For HC2 (P2_1/c), the density should be 1.721 g/cm³, within 0.020 g/cm³. Which pressure gives this? r2SCAN+D3(BJ) calculations in the unnamed plane-wave code are used to find out. Runs are possible only at 0, 2, 4 and 6 GPa.

Start at 0 GPa. The result is 1.467 g/cm³. The value so far is too low. We know that pressure raises the density. So the next setting is 4 GPa. It gives 1.733 g/cm³. This is within the tolerance of the target value. We stop here after two runs.